Calculations with the unnamed code at the r2SCAN level were carried out candidate by candidate to find which of 11 films with (010) faces has an electron affinity of 2.69 eV within 0.10 eV. Table entries below give the band gap of each candidate as known from earlier calculations.

| candidate | crystal structure | film | band gap (eV) |
|---|---|---|---|
| GaIn2AsP2(010) | Cc | 18.5 Å | 1.32 |
| Na2HfZnO4(010) | C2/m | 4.7 Å | 1.61 |
| MgHgS2(010) | Cm | 10.3 Å | 2.04 |
| BaTiAg2S4(010) | I222 | 10.5 Å | 1.05 |
| Cu2GeSe3(010) | Cc | 11.9 Å | 0.31 |
| SrW2O6(010) | C2/m | 13.2 Å | 1.71 |
| La3LuO6(010) | Cm | 3.8 Å | 3.20 |
| SrSnS2(010) | P2_1/c | 17.5 Å | 1.89 |
| OsP2(010) | Pnnm | 8.8 Å | 0.26 |
| TaVO5(010) | P2_1/m | 9.3 Å | 1.51 |
| AlGaIn4As6(010) | Cm | 6.3 Å | 0.77 |

Among films with (010) faces, a larger band gap has mostly gone with a smaller electron affinity in earlier results, and the choice of candidates is guided by this. A first calculation for BaTiAg2S4(010) gives 4.60 eV. With the result above the target, we turned to MgHgS2(010), whose band gap of 2.04 eV is larger, and found 4.20 eV. Being too high, this led us to a candidate with a larger band gap, namely La3LuO6(010) (3.20 eV), for which the calculation gives 1.13 eV. The search therefore concludes without finding a suitable crystal. According to the guiding rule and the values obtained so far, the band gap of the wanted crystal should lie between 2.04 eV and 3.20 eV, but every untried candidate lies outside this window. The nearest value, 4.20 eV, was found for MgHgS2(010).